Among 11 crystals of three elements, the one with a maximum zone-centre phonon frequency without LO shift of 375.5 cm⁻¹, within 20.0 cm⁻¹, is sought. The maximum zone-centre phonon frequency without LO shift is calculated for one candidate at a time, with PBEsol in GPAW 26.7.0.

Earlier work provides volume per atom for each candidate, as listed in the following table.

```
candidate	structure	volume per atom (Å³)
Mn2AuIr	P4/mmm	14.31
NaTlI2	P4/mmm	33.55
SnPbC2	P-4m2	16.98
TaCu3Te4	P-43m	25.15
Li2ZnIr	F-43m	13.06
SiSn2Pb	P-4m2	31.85
BaZrO3	cubic perovskite	14.60
YAlN2	P3m1	14.02
HgZnTe2	P-4m2	30.93
MnCdS2	P3m1	22.88
HfNbN2	Pmm2	11.14
```

It has been found for crystals of three elements that, where the volume per atom is larger, the maximum zone-centre phonon frequency without LO shift is mostly lower. This guides the search. The search begins with YAlN2. It gives 701.8 cm⁻¹. The value is too high. The next candidate, HgZnTe2, has a larger volume per atom (30.93 Å³). For it, 173.9 cm⁻¹ is obtained. A linear estimate points to a volume per atom of about 24.47 Å³. Among the remaining crystals, TaCu3Te4 is closest (25.15 Å³). For it, 225.1 cm⁻¹ is found. This is too low. So a crystal with a smaller volume per atom is taken next: SnPbC2, with 16.98 Å³. It gives 591.8 cm⁻¹. The target is placed at a volume per atom of about 21.80 Å³ by a straight line. The nearest candidate left is MnCdS2, with 22.88 Å³. It gives 304.9 cm⁻¹. The search ends without a match. From the results so far and the search rule, the wanted crystal should have a volume per atom between 16.98 Å³ and 22.88 Å³. No untried candidate falls in this range. The closest result was obtained for MnCdS2, at 304.9 cm⁻¹.